At which pressure does LaC2 (I4/mmm) attain a Fermi velocity of 7.595 ×10⁵ m/s within 0.030 ×10⁵ m/s? I address this question with PBE in GPAW. Calculations were feasible at 0, 4, 8 and 12 GPa and at no other setting.

The initial run at 0 GPa gives a value of 7.145 ×10⁵ m/s.
My first result, obtained at one limit of the settings, was below the target. With only one direction left to explore, I ran 8 GPa next and obtained 7.607 ×10⁵ m/s.
This matches the target of 7.595 ×10⁵ m/s within the tolerance, so I stopped the search after two runs.